### SiSn3O8 (P2/m): band gap as a function of pressure

The question is at which pressure the band gap of SiSn3O8 (P2/m) reaches 1.40 eV, within 0.05 eV. Calculations with LDA in GPAW 26.7.0 answer it. These calculations start from structures relaxed with r2SCAN. Each run must use one of the settings 0, 5, 10 and 20 GPa.

The first run, at 20 GPa, gives 2.20 eV.
The first setting tried was the outermost one available. The value it produced was too high. Only one direction is left open. The next run uses 5 GPa and returns 1.41 eV.
This value counts as a match for the target of 1.40 eV. The search ends here.